Which of 12 crystals of space group R3c has a band gap of 3.61 eV, within 0.10 eV? We calculate the band gap with HSE06@PBE in GPAW 26.7.0, one candidate after another. The calculations start from crystal structures relaxed with PBEsol.

Each candidate comes with a known mean atomic mass, collected in the table below.

| candidate | mean atomic mass (u) |
|---|---|
| ZnGeO3 | 37 |
| Ag3PO3 | 58 |
| AlBiSe3 | 95 |
| InBiC3N6 | 40 |
| Ag3SbS3 | 77 |
| AlInO3 | 38 |
| In3SbS3 | 80 |
| LiSbS3 | 45 |
| HfZnO3 | 58 |
| Ag3AsO3 | 64 |
| AlInSe3 | 76 |
| Na3SbS3 | 41 |

Earlier results establish a rule that holds for crystals of space group R3c: as the mean atomic mass rises, the band gap mostly falls. This rule steers the search.

1. We begin with Ag3AsO3, which gives 3.01 eV.
2. Since the result is too low, the next candidate has a lower mean atomic mass. We choose Ag3PO3 (58 u) and obtain 2.28 eV.
3. With Ag3PO3, the search moves away from the target instead of toward it, so the mean atomic mass is not the only factor. To bring the result up, we take a crystal with a lower mean atomic mass, namely InBiC3N6 at 40 u. Its result is 3.60 eV.

This crystal meets the target of 3.61 eV, and the search stops.